Finding a crystal with a given formation energy among crystals of space group Imm2

Which of 9 crystals of space group Imm2 has a formation energy of -1.7095 eV/atom, within 0.0500 eV/atom? Calculations in SevenNet with SevenNet-l3i5 answer this, one candidate after another.

The volume per atom of every candidate is known from earlier calculations. It is shown below.

```
candidate  volume per atom (Å³)
In8Sb6AsP                 34.41
ZnCdHgSe3                 28.05
ZnCdHgS3                  24.36
Ga4InP5                   21.88
Mg2Zn3O5                  12.34
Al5AsP4                   21.27
BaSrRu2O6                 13.06
ZnCdHgTe3                 34.18
Mg2Hg3Se5                 29.43
```

Earlier results for crystals of space group Imm2 help here. In them, volume per atom and formation energy mostly increase together. The choice of candidate follows from this. First, Mg2Zn3O5 is calculated. Its formation energy is -1.9067 eV/atom. The result is too low. The search moves to a larger volume per atom. The next candidate is Al5AsP4, at 21.27 Å³. It yields -0.6174 eV/atom. Drawing a straight line through the two latest results gives a volume per atom of about 13.71 Å³. The nearest candidate left is BaSrRu2O6, with a volume per atom of 13.06 Å³. Its result is -1.7229 eV/atom. With -1.7229 eV/atom, BaSrRu2O6 lies within the tolerance. The search ends after three runs.